**Finding the pressure that gives YScAl2N4 (Cmmm) the wanted change in volume per atom**

Let's find, for YScAl2N4 (Cmmm), the pressure at which the change in volume per atom is -3.8 %, allowing 0.2 % either way. The calculations are done with PBE in VASP. Our options for the calculation are 4, 8, 12 and 16 GPa. Any answer has to be one of these.

The first run, at 4 GPa, gives -2.0 %.

Look at where we started: an end of the range, and the value was already too high. Only one direction is left, so we go to 8 GPa, which gives -3.8 %. This one meets the target, since 8 GPa gives -3.8 %, and we needed two runs to get there.